Among 14 crystals that contain zinc, I searched for one whose volume per atom equals 11.4 Å³ to within 0.4 Å³, using PBE+U calculations in VASP, one candidate at a time.

The following table lists the mean atomic mass of each candidate, which was known before the search.

```
candidate               mean atomic mass (u)
Cs3Zn2FeF9 (P6_3/mmc)                     50
Li2ZnNiF7 (Ima2)                          25
Zn2Ni11O13 (Immm)                         38
Gd4Zn3Si5 (P-6m2)                         80
Zn2FeAgF7 (Imma)                          39
Mn9Zn2CdO16 (C2)                          35
Zn4FeRhO7 (P6_3/mmc)                      41
Zn2In2Co2O7 (P6_3/mmc)                    45
V3ZnO6 (Cmmm)                             31
Sr2Zn5Fe2F18 (P-1)                        35
Rb2ZnFeF6 (R3m)                           41
VZnAgF6 (P-31c)                           38
VZn2As2O9 (I4cm)                          34
CsGdZnSe3 (Cmcm)                          99
```

Earlier results for crystals that contain zinc show that those with a higher mean atomic mass mostly have a larger volume per atom. I used this to guide the choice of the next candidate.

The first candidate is VZnAgF6, whose volume per atom comes out as 13.2 Å³. To bring the result down, I turned to V3ZnO6, which has a lower mean atomic mass of 31 u. Its result is 11.2 Å³. This crystal is therefore the one I was looking for.